Using VASP 6.6.1 with r2SCAN, we calculate the band gap of 10 crystals of space group C2/c that contain oxygen one at a time, until one reaches 3.945 eV within 0.200 eV.

From earlier calculations, the mean nearest-neighbour distance of every candidate is already known:

```
candidate,mean nearest-neighbour distance (Å)
Al2SiO5,1.78
TaAsO5,1.75
NaMgBO3,1.68
Nb2O5,1.86
MgTi2ZnO6,1.86
CuSi2SnO6,1.70
SbO2,2.00
NaMgGaO3,1.93
Nb2O2F3,2.01
MgZnGe2O6,1.80
```

Earlier results for crystals of space group C2/c that contain oxygen show that those with a larger mean nearest-neighbour distance mostly have a smaller band gap. This guides the choice of candidates. First up is SbO2: 2.741 eV. Too low. Moving to a smaller mean nearest-neighbour distance, we try NaMgGaO3 (1.93 Å) and get 2.918 eV. Below target, so we choose a smaller mean nearest-neighbour distance. Nb2O5 (1.86 Å) gives 3.025 eV. With the result too low, we turn to MgZnGe2O6, which has a smaller mean nearest-neighbour distance (1.80 Å). Result: 3.095 eV. The value lies below the target. Next is TaAsO5, whose mean nearest-neighbour distance of 1.75 Å is smaller, and it gives 4.097 eV. With this result, the crystal that was looked for is found after five runs.